The question is which of 10 crystals of space group R-3 that contain oxygen has a band gap of 2.2 eV, within 0.2 eV. The band gap is calculated with LDA in FLEUR, one candidate at a time. The calculations start from structures relaxed earlier with PBEsol.

Already known for each candidate is the mean atomic mass, listed as follows.

| candidate | mean atomic mass (u) |
|---|---|
| PtSnBi2O6 | 82.77 |
| MgGeO3 | 28.99 |
| Na2TaNbO6 | 41.58 |
| MgSnO3 | 38.20 |
| CdSnO3 | 55.82 |
| MgSiO3 | 20.08 |
| Li8ZrO6 | 16.18 |
| Ba2BiSbO6 | 70.14 |
| La2PtSnO6 | 68.76 |
| Y2PtSnO6 | 58.76 |

The choice is guided by earlier results for crystals of space group R-3 that contain oxygen, in which the band gap is mostly smaller where the mean atomic mass is higher. Starting with La2PtSnO6, the result is 0.0 eV. This result is too low, so a crystal with a lower mean atomic mass is taken next: Na2TaNbO6, with a mean atomic mass of 41.58 u. It gives 2.3 eV. This is the crystal in question, and no further candidates need be examined.